The aim is to find the biaxial strain in the (001) plane that brings the minimum direct gap of Al2InN3 (Cmc2_1) to 2.08 eV, within 0.04 eV. Each run is a PBE+D4 calculation in VASP 6.6.1. The structures used here come from an earlier relaxation with PBE. For reference, the available settings are -1.5, 0, +1.5 and +3 %, and no others.

The first run, at 0 %, gives 2.16 eV. The value is above the target, and a single run cannot tell the direction, so we try +3 % next. The result is 1.78 eV.

Since the runs at 0 % and +3 % bracket the target, we try +1.5 %, which lies between them. The result is 1.97 eV. The search ends without a match. The target of 2.08 eV lies between the results for 0 % and +1.5 %, two neighbouring settings, but neither is within the tolerance. The closest is 0 %, with 2.16 eV. A straight line between the two results reaches the target at about +0.6 %.